Setting the minimum direct gap of Al2Ga2InAs5 (Cm) by varying the biaxial strain in the (001) plane

For Al2Ga2InAs5 (Cm), the minimum direct gap depends on the biaxial strain in the (001) plane. The aim is a minimum direct gap of 0.58 eV, within 0.01 eV. We calculate it with PBE in VASP 6.6.1. The choice of setting is limited. A run can be made at -2, -1, 0, +1 and +2 % only.

At 0 %, the starting point, the value is 0.54 eV. So far the value is too low. To learn which way to go, we calculate at -2 % as well. This gives 0.62 eV. On a linear estimate, the target lies at about -1.0 %. The nearest setting we can use is -1 %. There the value is 0.58 eV. This is within the tolerance. No further run is needed.